Problem: at which strain along [001] under uniaxial stress does the volume per atom of TiAlIrRu (P4mm) reach 14.17 Å³, within 0.02 Å³? I answer this with PBE calculations in VASP. I can only carry out calculations at -1.5, 0, +1.5 and +3 % and at no other setting.

At 0 % I obtain 14.22 Å³. -1.5 % is the next setting I try, because the value is too high and stretching a crystal usually gives it more volume. It yields 14.13 Å³. The results for -1.5 % and 0 % lie on either side of the target of 14.17 Å³, and there is no setting between them. Neither is within the tolerance. The closer one is -1.5 %, with 14.13 Å³. By linear interpolation the target corresponds to about -0.8 %.